### A target band gap for GaBO3 (R-3c) and the biaxial strain in the (0001) plane that yields it

We vary the biaxial strain in the (0001) plane for GaBO3 (R-3c). The goal is a band gap of 3.925 eV, within 0.040 eV. The calculations use PBEsol in VASP. The runs are limited to -2.4, -1.2, 0, +1.2 and +2.4 %.

At 0 %, the first run gives 4.160 eV. Too high so far. A single run cannot show the direction. We therefore try -1.2 %, which gives 4.351 eV. A linear estimate from the last two runs points to about +1.5 %. We take the nearest setting, +1.2 %. The result is 3.936 eV. The value lies within the tolerance. We stop after three runs.